## Targeting a given minimum direct gap within crystals that contain aluminium

Which of 11 crystals that contain aluminium reaches a minimum direct gap of 0.58 eV, to within 0.10 eV? Candidates are calculated in turn with LDA in Quantum ESPRESSO. The calculations rest on structures relaxed earlier with PBEsol.

For all candidates, the mean atomic mass is available beforehand:

<table>
<tr><th>candidate</th><th>mean atomic mass (u)</th></tr>
<tr><td>Al2GeSnO6 (R3)</td><td>34</td></tr>
<tr><td>Al4InBN6 (P3m1)</td><td>26</td></tr>
<tr><td>Al4SbAs2P (R3m)</td><td>51</td></tr>
<tr><td>Al5InAs6 (P3m1)</td><td>58</td></tr>
<tr><td>AlIn2SbP2 (Imm2)</td><td>73</td></tr>
<tr><td>Al2CO (P-6m2)</td><td>20</td></tr>
<tr><td>Al2SbAs (P3m1)</td><td>63</td></tr>
<tr><td>ScAlO3 (Cm)</td><td>24</td></tr>
<tr><td>AlAgO2 (P6_3/mmc)</td><td>42</td></tr>
<tr><td>Al3SbAs2 (P3m1)</td><td>59</td></tr>
<tr><td>Zn2Al3GaO8 (R-3m)</td><td>29</td></tr>
</table>

For crystals that contain aluminium, earlier results link a higher mean atomic mass with a smaller minimum direct gap in most cases, which indicates where to look next.

First, ScAlO3 is calculated, giving a minimum direct gap of 4.16 eV.

The next candidate, AlIn2SbP2, has a higher mean atomic mass of 73 u, chosen because the last result was too high. Its result is 0.22 eV.

The last two results, taken along a straight line, suggest a mean atomic mass of roughly 69 u. Among the candidates left, Al2SbAs with 63 u is the closest match and gives 0.20 eV.

Al2SbAs does not follow the rule of thumb, since its result lies further from the target. Factors besides the mean atomic mass play a part, and the search continues. With the result below the target, the search moves to a lower mean atomic mass and takes Al5InAs6 (58 u), which gives 0.88 eV.

From a linear estimate, the target should correspond to a mean atomic mass of about 60 u. Next is Al3SbAs2, whose mean atomic mass of 59 u is nearest to that, giving 0.54 eV.

This crystal is the one sought, which ends the search after five runs.